### Setting the lattice parameter a of Cs2TeI6 (Fm-3m) by varying the pressure

The lattice parameter a of Cs2TeI6 (Fm-3m) depends on the pressure. Runs with MACE-MPA-0 in MACE are used to find where it comes to 11.91 Å, within 0.03 Å. Runs can only be done at 0, 0.5, 1, 1.5 and 2 GPa. Nothing in between is available.

Starting at 0 GPa, the calculation returns 12.13 Å. So far the result is too high. It is known that pressure usually shortens the lattice parameters. This points to 1 GPa as the next setting, and it gives 11.76 Å.

From a linear estimate through the last two points, the target lies near 0.59 GPa. The closest available setting, 0.5 GPa, yields 11.91 Å. That is close enough to the target of 11.91 Å, so the search stops here after three runs.